Which of 14 films with (010) faces has a minimum direct gap of 2.29 eV, within 0.08 eV? We calculate the minimum direct gap one candidate at a time with r2SCAN in VASP. The table below gives the mean nearest-neighbour distance of each candidate, taken from earlier calculations.

```
candidate,crystal structure,film,mean nearest-neighbour distance (Å)
ZnSiAsP(010),Cc,3.9 Å,2.25
Sr3As4(010),Fdd2,4.4 Å,2.77
AlGaInP3(010),Cm,7.9 Å,2.37
Al3As2P(010),Imm2,11.9 Å,2.39
V2O5(010),Pmmn,5.8 Å,1.70
YScInN3(010),Imm2,7.1 Å,2.29
Ca2PbO4(010),Pbam,9.7 Å,2.21
Ge6TeSe5(010),Cm,11.9 Å,2.53
ZnInAgTe3(010),Cm,8.9 Å,2.67
Nb2O5(010),Pmmn,6.4 Å,1.87
Al4As3P(010),Cm,7.9 Å,2.38
Ga3AlN4(010),Cm,7.9 Å,1.87
ZrTiO4(010),P2_1/m,3.8 Å,1.86
HfTiO4(010),P2_12_12,5.1 Å,1.86
```

Earlier results for films with (010) faces show that those with a larger mean nearest-neighbour distance mostly have a smaller minimum direct gap, and this guided the choice of candidates. The first candidate is YScInN3(010), whose minimum direct gap comes out as 1.82 eV. To raise the result, we choose a crystal with a smaller mean nearest-neighbour distance, Ca2PbO4(010) at 2.21 Å, which gives 2.27 eV. This is the crystal that was sought, and the search ends here.